The aim is to find the biaxial strain in the (001) plane that brings the volume per atom of AgMo (P4/mmm) to 15.921 Å³, to within 0.030 Å³. Each run is a calculation with AM05 in SIESTA 5.4.2. Calculations are available only at -1.2, 0, +1.2 and +2.4 %.

Starting at −1.2 %, the result is 15.555 Å³. So far the value is too low. It is known that stretching a crystal usually gives it more volume, and this points to +1.2 % as the next setting. The calculation there gives 15.930 Å³. The result is within the tolerance, and with that the search is complete after two runs. Between the runs, a value of exactly 15.921 Å³ would lie at roughly +1.14 %.